# Dependence of the exciton binding energy of CS2 (Pbcn) on pressure

Calculations with HSE06+BSE in VASP are used to find the pressure that gives CS2 (Pbcn) an exciton binding energy of 1.57 eV, with a tolerance of 0.07 eV. Before the calculations, the structures were relaxed using HSE06+D3. Runs are available at 0, 0.5, 1, 1.5 and 2 GPa and at no intermediate or further settings.

Starting at 0 GPa, the calculated value is 2.85 eV. The first run used a setting at one end of the available range, and the result was too high. Only settings on one side are therefore left, and 1 GPa was run next. It gave 2.00 eV. A straight line through the last two runs reaches the target at about 1.51 GPa. The nearest available setting is 1.5 GPa, which gives 1.75 eV. Drawing a straight line through the last two points puts the target near 1.86 GPa. The run at 2 GPa, the nearest available setting, gives 1.55 eV. This meets the target within the tolerance. The search stops here, with four runs made in total.